Problem: at which pressure does the lattice parameter c of ThAu2 (P6/mmm) reach 3.25 Å, to within 0.01 Å? This is answered by calculations with SevenNet-0 in SevenNet. The runs are restricted to 0, 1.5, 3, 4.5 and 6 GPa, and no other settings are available.

The first run, at 3 GPa, gives 3.27 Å. So far the result is too high, and pressure usually shortens the lattice parameters. This points to 4.5 GPa, where we obtain 3.25 Å. The result agrees with the target of 3.25 Å within the tolerance, so no further runs are needed.